**Search for the share of O replaced by N that gives SnSiO4 (Cmmm) the wanted lattice parameter c**

The aim is to find the share of O replaced by N at which SnSiO4 (Cmmm) has a lattice parameter c of 2.9448 Å (within 0.0009 Å), using r2SCAN calculations carried out with the unnamed plane-wave code. Only the settings 0, 3.12, 6.25 and 12.5 % were accessible in the calculations.

The search begins at 3.12 %, where the result is 2.9495 Å. This is above the target, and since a single run does not show which direction to take, a second run follows at 6.25 %, giving 2.9543 Å.

A straight line through the last two runs reaches the target at about 0.1 %. The nearest available setting is 0 %, which gives 2.9447 Å. The result meets the target of 2.9448 Å within the tolerance, which ends the search.